The task is to bring the volume per atom of MgS (P3m1) to 22.217 Å³, within 0.030 Å³, by changing the biaxial strain in the (0001) plane. Each run is a PBEsol+D3(BJ) calculation in SIESTA. The choice is limited to -1, 0, +1 and +2 %. A run at a setting in between is not possible.

At 0 %, the first run gives 22.437 Å³. With the value too high, and knowing that stretching a crystal usually gives it more volume, we choose -1 %. This run gives 22.206 Å³. It is within the tolerance. So two runs were enough to reach the target. To hit 22.217 Å³ exactly, the setting would be about -0.95 %, interpolated between the runs.